At which pressure does the lattice parameter c of TaSbO5 (I4mm) reach 9.103 Å, within 0.060 Å? This is determined by calculations with MACE-MPA-0 in MACE 0.3.16. No settings other than 0, 5, 10 and 20 GPa were considered in the calculations.

A first run is made at 10 GPa. It gives 8.829 Å.

The next run used 5 GPa, which gave 9.101 Å. This setting was chosen on the side indicated by physics, since pressure usually shortens the lattice parameters and the preceding value was too low.

The target 9.103 Å is thereby reached within the tolerance, and no further runs were made.